For Pd3Pt5Si8 (Pm), I searched for the pressure that sets its lattice parameter b to 3.534 Å, within 0.002 Å, using PBEsol in VASP. I could only run the calculations at 0, 1.5, 3 and 4.5 GPa, so the answer has to come from those settings.

At 3 GPa, the result is 3.542 Å. So far the value was too high. It is well established that pressure usually shortens the lattice parameters, so the next setting to try was 4.5 GPa, and it gave 3.533 Å. That is close enough to the target of 3.534 Å, so the search ends after two runs.